## YCuSO (Pmm2): adjusting pressure to obtain a required lattice parameter b

The lattice parameter b of YCuSO (Pmm2) is to be brought to 4.2303 Å, within 0.0050 Å, by adjusting the pressure. All runs use MACE-MPA-0 in MACE. Results can be obtained at 0, 5, 10, 15 and 20 GPa. Intermediate or additional settings are not available.

Starting at 10 GPa, the value obtained is 4.2569 Å. At this stage the result is too high. It is known that pressure usually shortens the lattice parameters. The search therefore moves to 20 GPa, where the value is 4.2111 Å. A straight line through the last two runs reaches the target at about 15.8 GPa. The nearest available setting, 15 GPa, gives 4.2328 Å. At 15 GPa, the result of 4.2328 Å lies within the tolerance, and the search ends after three runs.